Goal: a formation energy of -1.611 eV/atom, within 0.100 eV/atom, among 13 crystals that contain tungsten. One candidate per run, calculated with PBE in VASP 6.6.1. Earlier calculations give the mean nearest-neighbour distance of each candidate:

```
candidate   structure  mean nearest-neighbour distance (Å)
V2WCN2           P3m1                                2.107
HfWS4              Pc                                2.445
AlFe2W        Heusler                                2.535
WSiO5              Pm                                1.746
VWN2         P6_3/mmc                                2.105
Ti2CoCu3W2       I4mm                                2.547
TaNbW2C4         P2/m                                2.204
TaWC2            Imma                                2.208
CrWSi2Ge2        Amm2                                2.590
WMoTeO9          P3m1                                1.906
Ca2WMoO8          I-4                                1.911
CsScWMoO8        P3m1                                1.940
RuW2MoC4         Pmm2                                2.182
```

In earlier results on crystals that contain tungsten, mean nearest-neighbour distances and formation energies mostly rise together, a larger mean nearest-neighbour distance going with a higher formation energy. The search relies on this.

1. Starting with TaWC2, the result is -0.204 eV/atom.
2. Next, with a smaller mean nearest-neighbour distance: WSiO5 (1.746 Å), giving -2.165 eV/atom.
3. From a straight line through the last two runs, the target lies near a mean nearest-neighbour distance of 1.877 Å. WMoTeO9 (1.906 Å) is nearest among the rest and gives -1.593 eV/atom.

The search stops here, since this crystal matches -1.611 eV/atom.